The question here is which of 13 crystals that contain indium has an elastic constant C44 of 111 GPa, within 3 GPa, where the elastic constant C44 is calculated with r2SCAN in the unnamed plane-wave code one candidate at a time.

We start from the volume per atom of each candidate, which earlier calculations provide, as shown in the following table.

| candidate | structure | volume per atom (Å³) |
|---|---|---|
| ThIn4C4 | I4/m | 16.4 |
| InBSbP | R3m | 21.9 |
| In2Au | CdI2 type | 23.5 |
| AlGaInP3 | P3m1 | 22.1 |
| InP | zinc blende | 25.8 |
| AlInP2 | I-42d | 22.9 |
| Y2ScInN4 | I-4m2 | 13.4 |
| In2AsN | P-4m2 | 21.2 |
| In2AgBiSe2 | I-4m2 | 31.4 |
| InBi | zinc blende | 38.6 |
| InAuTe2 | I-42d | 33.4 |
| AlIn3As3N | P3m1 | 23.6 |
| Al3InO6 | R3 | 9.4 |

For crystals that contain indium, earlier results suggest that the volume per atom and the elastic constant C44 mostly move in opposite directions, so those with a larger volume per atom tend to have a lower elastic constant C44. This guides the choice. A first calculation for In2AsN gives an elastic constant C44 of 41 GPa. Because the result is too low, we choose Y2ScInN4 next, whose volume per atom of 13.4 Å³ is smaller. Its value is 105 GPa. From a straight line through the previous two points, the target should correspond to a volume per atom near 12.7 Å³. Al3InO6, with 9.4 Å³, is the closest candidate left and comes out at 110 GPa. That matches the target of 111 GPa closely enough, and this crystal is the one the search was after.